### Control of the Young's modulus of CdTe (zinc blende) by the share of Cd replaced by Hg

For CdTe (zinc blende), we search for the share of Cd replaced by Hg that gives a Young's modulus of 28.58 GPa, within 0.70 GPa, using PET-OMAD-S as implemented in UPET. We compute this quantity only at 0, 25, 50, 75 and 100 %.

At 50 %, the calculation yields 30.57 GPa. Being too high, this result needs a second run to indicate the direction. At 100 %, we obtain 24.31 GPa. The straight line through the two most recent points crosses the target at roughly 66 %. Running at 75 %, as close as the settings allow, gives 27.12 GPa. The search ends without a match. Setting 75 % gives the closest result, 27.12 GPa, while the target of 28.58 GPa falls between the values for 50 % and 75 %. Interpolating linearly, we estimate that the target corresponds to about 64 %.